# Finding the biaxial strain in the (110) plane that gives ScN (rock salt) a target mean nearest-neighbour distance

For ScN (rock salt), the biaxial strain in the (110) plane giving a mean nearest-neighbour distance of 2.2326 Å within 0.0010 Å is sought through PBEsol calculations in the unnamed plane-wave code. Runs are available at -0.75, 0, +0.75 and +1.5 % and at no intermediate values.

A first calculation at -0.75 % returns 2.2163 Å. Physical reasoning sets the next step: stretching a crystal usually moves its atoms apart. As the value is too low, the search continues at +0.75 % and obtains 2.2377 Å. The results at -0.75 % and +0.75 % bracket the target. At 0 %, between them, the value is 2.2330 Å. Agreement with the target of 2.2326 Å is within the tolerance, which concludes the search after three runs.